The aim is to find the pressure at which the volume per atom of ZrSe2 (CdI2 type) equals 22.7 Å³ to within 0.1 Å³. I use LDA calculations carried out with GPAW. For this question I was limited to 0, 0.5, 1 and 2 GPa.

My first run, at 0 GPa, gives 23.4 Å³.

At this point my result was too high. It is known that pressure lowers the volume per atom, so the next setting I chose was 1 GPa, and it yielded 22.7 Å³.

This is close enough to 22.7 Å³ to meet the tolerance, and I stopped there.